**Searching crystals of space group R3m that contain arsenic for a target maximum zone-centre phonon frequency without LO shift**

Target: a maximum zone-centre phonon frequency without LO shift of 652.44 cm⁻¹, within 20.00 cm⁻¹, among 10 crystals of space group R3m that contain arsenic. Candidates were calculated one by one with PET-OMAD-S in UPET. The mean nearest-neighbour distance of each candidate is already known from earlier calculations:

| candidate | mean nearest-neighbour distance (Å) |
|---|---|
| GaSb3As3P | 2.579 |
| TiCdAs2 | 2.475 |
| Ga2In5As7 | 2.563 |
| InBAsN | 1.832 |
| Al5B2As7 | 2.291 |
| In5Sb4As | 2.764 |
| ZnAl4As4S | 2.401 |
| Al3In2As5 | 2.489 |
| Ga3In2As4P | 2.459 |
| GaInAsN | 2.238 |

Among earlier results for crystals of space group R3m that contain arsenic, those with a larger mean nearest-neighbour distance mostly have a lower maximum zone-centre phonon frequency without LO shift, which guides the choice here. First up is Al3In2As5: its maximum zone-centre phonon frequency without LO shift comes out at 365.08 cm⁻¹. The value is too low, so the next candidate, GaInAsN, has a smaller mean nearest-neighbour distance (2.238 Å). It yields 476.66 cm⁻¹. Linearly, the target should lie at a mean nearest-neighbour distance of about 1.843 Å. The nearest remaining crystal is InBAsN (1.832 Å), which gives 950.41 cm⁻¹. The search ends without a match. Judging by the results so far and the rule that guided the search, the crystal sought should have a mean nearest-neighbour distance between 1.832 Å and 2.238 Å, but none of the untried candidates falls within that range. The closest result was that of GaInAsN, at 476.66 cm⁻¹.